The aim of this search is to find which of 10 films with (101) faces has a net spin moment per atom of 0.17 μB, within 0.03 μB. The net spin moment per atom is calculated for one candidate at a time with PBEsol in GPAW.

Earlier calculations provide the mean nearest-neighbour distance for every candidate, as set out in the following table.

| candidate | crystal structure | film | mean nearest-neighbour distance (Å) |
|---|---|---|---|
| SrCo2P2(101) | I4/mmm | 10.6 Å | 2.34 |
| CaCo2As2(101) | I4/mmm | 3.7 Å | 2.35 |
| KFe2As2(101) | I4/mmm | 3.6 Å | 2.51 |
| RbFe2As2(101) | I4/mmm | 3.6 Å | 2.54 |
| LaMn2Si2(101) | I4/mmm | 11.1 Å | 2.47 |
| CsFe2As2(101) | I4/mmm | 7.2 Å | 2.55 |
| LaCo2P2(101) | I4/mmm | 7.1 Å | 2.31 |
| LaCo2As2(101) | I4/mmm | 11.2 Å | 2.41 |
| MnSn2(101) | I4/mcm | 6.2 Å | 2.66 |
| FeGe2(101) | I4/mcm | 3.7 Å | 2.40 |

Within films with (101) faces, earlier results suggest that the net spin moment per atom is mostly larger where the mean nearest-neighbour distance is larger. The candidates are chosen with this in mind.

The first candidate is CsFe2As2(101), whose net spin moment per atom comes out as 0.64 μB. The last result is too high, so a crystal with a smaller mean nearest-neighbour distance was taken next: LaCo2As2(101), with a mean nearest-neighbour distance of 2.41 Å. It gave 0.17 μB. The result matches the target of 0.17 μB, so this is the crystal that was looked for.